We search for the pressure at which the density of LiBiO3 (R-3c) reaches 7.348 g/cm³ within 0.020 g/cm³, computing each run with revTPSS in VASP. The setup permits runs at 0, 2.5, 5 and 7.5 GPa. No intermediate or further settings enter the calculation.

We start at 0 GPa and obtain 7.208 g/cm³.
The current value is too low. Since pressure raises the density, the search moves to 2.5 GPa, which gives 7.360 g/cm³.
This is close enough to the target of 7.348 g/cm³, and the protocol ends after two runs.